For MnFe2Ni3 (P4/mmm), the mean nearest-neighbour distance is to be brought to 2.52 Å, within 0.01 Å, by choosing the biaxial strain in the (001) plane. Calculations with PBE in VASP 6.6.1 at different settings settle the question. Here the available settings are -1, -0.5, 0 and +0.5 %, and results exist for no others.

A first calculation at 0 % yields 2.50 Å. We know that stretching a crystal usually moves its atoms apart. With the value so far too low, this tells us to continue with +0.5 %, and that run yields 2.52 Å. With this result inside the tolerance, the search is finished.